Finding a crystal with a chosen density of states near the Fermi level among crystals that contain tantalum

The aim is to find, among 9 crystals that contain tantalum, one whose density of states near the Fermi level comes to 1.020 states/eV per atom, within 0.030 states/eV per atom. I ran rSCAN in Quantum ESPRESSO for one candidate at a time. Before these calculations, the crystal structures were relaxed with r2SCAN. The mean atomic mass of each candidate was already known. I list it below.

| candidate | structure | mean atomic mass (u) |
|---|---|---|
| TaAlNiRu | P4mm | 92 |
| TiTaVSi6 | P2 | 50 |
| TaSi2 | P6_222 | 79 |
| TiTaNbMo3 | Cmm2 | 102 |
| TaNbMo2P4 | Amm2 | 74 |
| TaNb4N5 | Cm | 62 |
| Ta3W | Fm-3m | 182 |
| TiTaNb2C4 | P2/m | 58 |
| TaNbRh6 | P4/mmm | 111 |

In my earlier results for crystals that contain tantalum, those with a higher mean atomic mass mostly also have a higher density of states near the Fermi level. I used this to guide the choice, but only within crystals that contain tantalum.

The search began with TiTaVSi6, which gave a density of states near the Fermi level of 0.280 states/eV per atom. That is too low, so I moved to a crystal with a higher mean atomic mass: TaNbRh6, at 111 u. It gave 0.504 states/eV per atom. Since the result was too low, the next candidate needed a higher mean atomic mass. I chose Ta3W, with 182 u, and got 1.028 states/eV per atom. The value is close enough to 1.020 states/eV per atom, so this crystal is the one I wanted, found after three runs.